At which biaxial strain in the (001) plane does the volume per atom of NbW2MoSi6Ge2 (Pm) come to 14.452 Å³, within 0.040 Å³? We answer this with PBEsol runs in VASP. The only settings we can calculate are -2, -1, 0, +1 and +2 %.

Starting point -2 %. Result: 13.557 Å³.

We know that stretching a crystal usually gives it more volume. With the value too low, the next setting is 0 %, and it returns 13.989 Å³.

A straight line through the last two runs reaches the target at about +2.1 %. The nearest available setting is +2 %, and it gives 14.444 Å³.

The result falls within the tolerance, and the search ends.